This search looks for the share of Te replaced by Se that brings the volume per atom of ZnCdTe2 (R3m) to 28.470 Å³, to within 0.300 Å³, using LDA in the unnamed plane-wave code. Because runs can only be performed at 0, 25, 50, 75 and 100 %, the question comes down to choosing among these settings.

A first calculation at 100 % yields 24.313 Å³. The search began at the edge of the range, where the result turned out too low. That narrowed the options to settings on one side only, and the following run, with 50 %, gives 27.132 Å³.

A straight line through the last two runs reaches the target at about 26 %. The nearest available setting is 25 %, which gives 28.553 Å³. This is within the tolerance of the target value, so no further runs are needed.